### Finding the biaxial strain in the (001) plane that gives MgCd2SnO4 (Pmm2) a chosen mean nearest-neighbour distance

This section searches for the biaxial strain in the (001) plane that brings the mean nearest-neighbour distance of MgCd2SnO4 (Pmm2) to 2.0848 Å, to within 0.0010 Å, using PBE calculations in VASP. Runs are possible at -1.6, -0.8, 0, +0.8 and +1.6 %, and not at any setting in between.

The result of the first run, at 0 %, is 2.0928 Å. Here the value is too high, and stretching a crystal usually moves its atoms apart. This points to -0.8 % as the next setting, which yields 2.0879 Å. The last two results, joined by a straight line, reach the target at about -1.31 %. A run at -1.6 %, the nearest setting, gives 2.0831 Å. Between -1.6 % and -0.8 %, two neighbouring settings, the result passes the target of 2.0848 Å, yet neither run lands within the tolerance. The best available setting is -1.6 %, which gives 2.0831 Å. Joining the two results with a straight line suggests about -1.32 %.

Below, the same runs are summarized in a single table, ordered as they were carried out.

<table>
<tr><th>strain (%)</th><th>mean nearest-neighbour distance (Å)</th></tr>
<tr><td>0</td><td>2.0928</td></tr>
<tr><td>-0.8</td><td>2.0879</td></tr>
<tr><td>-1.6</td><td>2.0831</td></tr>
</table>